Finding the biaxial strain in the (001) plane at which Mg3ZnO4 (Cmmm) reaches a target minimum optical phonon frequency

This search varies the biaxial strain in the (001) plane for Mg3ZnO4 (Cmmm) until its minimum optical phonon frequency comes within 1 cm⁻¹ of 153 cm⁻¹. Each run uses MACE-MPA-0 in MACE. Runs are possible only at -3, -2, -1 and 0 %.

We start at 0 % and get 143 cm⁻¹. The opening run takes an extreme setting. Its value comes out too low, so only the settings on one side stay in play. Next is -2 %, which gives 149 cm⁻¹. A straight line through the last two results puts the target at roughly -3.3 %. At -3 %, the nearest setting available, the value is 152 cm⁻¹. That is within the tolerance. The search ends after three runs.